**Finding a crystal with a chosen band gap among crystals that contain indium**

Which of 12 crystals that contain indium has a band gap of 0.448 eV, within 0.080 eV? To answer this, candidates are calculated one after another with r2SCAN+D3(BJ) in GPAW. The crystal structures had been relaxed with PBE before these calculations.

The candidates and their known mean atomic masses are listed in the table.

```json
[
  {"candidate": "AlGaInAs3", "structure": "Cm", "mean atomic mass (u)": 73},
  {"candidate": "Cs2LiInBr6", "structure": "Fm-3m", "mean atomic mass (u)": 87},
  {"candidate": "Al2InN3", "structure": "Cm", "mean atomic mass (u)": 35},
  {"candidate": "GaInP2", "structure": "P3m1", "mean atomic mass (u)": 62},
  {"candidate": "AlGaIn2S6", "structure": "P-6m2", "mean atomic mass (u)": 52},
  {"candidate": "K2InAuBr6", "structure": "Fm-3m", "mean atomic mass (u)": 87},
  {"candidate": "InN", "structure": "wurtzite", "mean atomic mass (u)": 64},
  {"candidate": "GaIn2AsP2", "structure": "Cm", "mean atomic mass (u)": 73},
  {"candidate": "InAgAsCl", "structure": "I2_12_12_1", "mean atomic mass (u)": 83},
  {"candidate": "AlGaIn4As2P4", "structure": "Cm", "mean atomic mass (u)": 69},
  {"candidate": "Ga2InN3", "structure": "Cm", "mean atomic mass (u)": 49},
  {"candidate": "KIn4", "structure": "I4/mmm", "mean atomic mass (u)": 100}
]
```

For crystals that contain indium, earlier results show that a higher mean atomic mass mostly goes with a smaller band gap, and the choice of candidates followed this trend. The first calculation, for AlGaIn4As2P4, gives 0.897 eV. The value lies above the target. The next candidate, InAgAsCl, has a higher mean atomic mass of 83 u and gives 0.451 eV. The result matches the target of 0.448 eV within the tolerance, so this crystal is the one sought.